We determine the pressure at which MgZn3O4 (P3m1) has a density of 5.179 g/cm³. The tolerance is 0.020 g/cm³. Calculations use MACE-MPA-0+D3(BJ) as implemented in MACE. Calculations are available only at 0, 3, 6, 9 and 12 GPa.

We start at 6 GPa. This gives 5.088 g/cm³. The current result is too low. It is known that pressure raises the density. This points to 9 GPa, which yields 5.179 g/cm³. This agrees with the target within the tolerance, and the search ends.